The task is to find the biaxial strain in the (010) plane at which Ge3C (C2/m) has a mean nearest-neighbour distance of 1.927 Å, within 0.002 Å. Calculations with r2SCAN in the unnamed code provide the answer. For this task, you pick your runs from -2, -1, 0, +1 and +2 % and from nothing else.

The search begins at 0 %, which gives 1.936 Å. So far the result is too high. We know that stretching a crystal usually moves its atoms apart. This tells us which side to search, and the next run uses -2 %, which gives 1.916 Å.

A straight line through the two latest points meets the target at roughly -0.9 %. At -1 %, the nearest setting, the result is 1.926 Å. The value is within the tolerance, and the search ends after three runs.